Finding a crystal with a chosen effective electron mass among crystals of space group R3m that contain nitrogen

Here 13 crystals of space group R3m that contain nitrogen are checked one at a time for an effective electron mass of 3.49 mₑ, to within 0.04 mₑ, using PBEsol in VASP 6.6.1. Earlier calculations give the minimum direct gap for each candidate:

| candidate | minimum direct gap (eV) |
|---|---|
| Ge2SnN4 | 1.0 |
| GaB3SbN3 | 2.9 |
| ScAl2InN4 | 2.4 |
| Y2AlInN4 | 1.3 |
| YAlN2 | 2.5 |
| ScBN2 | 2.6 |
| Y4GaN5 | 1.4 |
| ScAlB2N4 | 2.7 |
| YGaN2 | 1.4 |
| Sc2Al3In2N7 | 1.5 |
| MgSiN2 | 1.5 |
| Sc2In2BN5 | 1.4 |
| YInN2 | 0.8 |

Among crystals of space group R3m that contain nitrogen, a larger minimum direct gap has mostly gone with a larger effective electron mass in earlier results. That guides the choice here.

1. For Sc2Al3In2N7, the first candidate, the calculation gives 0.52 mₑ.
2. That is below the target. A crystal with a larger minimum direct gap should help, so ScAlB2N4 (2.7 eV) is next, giving 3.48 mₑ.

This crystal meets the target, and we stop.